Finding the strain along [100] under uniaxial stress that gives Si5Ge4SnC2 (Cm) a chosen volume per atom

For Si5Ge4SnC2 (Cm), I searched for the strain along [100] under uniaxial stress that gives a volume per atom of 18.22 Å³ within 0.01 Å³, using calculations with PET-MAD-S 1.6 in UPET. Only 0, +0.8, +1.6 and +2.4 % could be used as settings in my runs.

My first run, at 0 %, gave 18.10 Å³. Because stretching a crystal usually gives it more volume, and my value was too low, I tried +0.8 % next and obtained 18.16 Å³. The straight line through the two most recent points meets the target at about +1.60 %, so I chose +1.6 % as the nearest possible setting. This gave 18.22 Å³. Because this result is within the tolerance of the target, I did not need any further runs.